Finding the strain along [110] under uniaxial stress that gives BaCaTi2O6 (P4/mmm) a chosen volume per atom

At which strain along [110] under uniaxial stress does the volume per atom of BaCaTi2O6 (P4/mmm) come to 12.080 Å³, within 0.010 Å³? Calculations with r2SCAN in VASP answer this. Runs are available only at the following settings: -1.6, -0.8, 0, +0.8 and +1.6 %.

Starting at 0 %, the calculation gives 12.125 Å³.

So far the result is too high. It is known that stretching a crystal usually gives it more volume, which points the search toward -0.8 %. That run gives 12.074 Å³.

This result is close enough to the target of 12.080 Å³, and the search stops after two runs.